The task in this entry is to find the pressure at which the lattice parameter b of H4SeC7 (Pbca) comes to 8.4335 Å, with a tolerance of 0.0400 Å. I use HSE06+D3 in VASP 6.6.1. I can only run calculations at the following settings: 0, 1, 2 and 4 GPa.

I start at 0 GPa and obtain 9.1512 Å.

With the value too high at this point, I use the fact that pressure usually shortens the lattice parameters. Accordingly I run 2 GPa next, which gives 8.6465 Å.

The change was in the right direction but too small, so I take 4 GPa next and obtain 8.4206 Å.

This meets the target of 8.4335 Å within the tolerance, so no further run is needed.